For NiF2 (rutile), we look for the strain along [110] under uniaxial stress at which the volume per atom equals 10.94 Å³ within 0.01 Å³. Each run uses PBEsol in GPAW. Our calculations admit no settings other than -0.8, 0, +0.8 and +1.6 %.

The first run, at 0 %, gives 10.90 Å³. The value so far is too low. Since stretching a crystal usually gives it more volume, the next run moves to +0.8 %, which gives 10.96 Å³. The target 10.94 Å³ falls between the results for 0 % and +0.8 %, which neighbour each other among the settings. Since neither result lies within the tolerance, the search ends with +0.8 % as the closest setting, at 10.96 Å³. A straight line between the two results reaches the target near +0.53 %.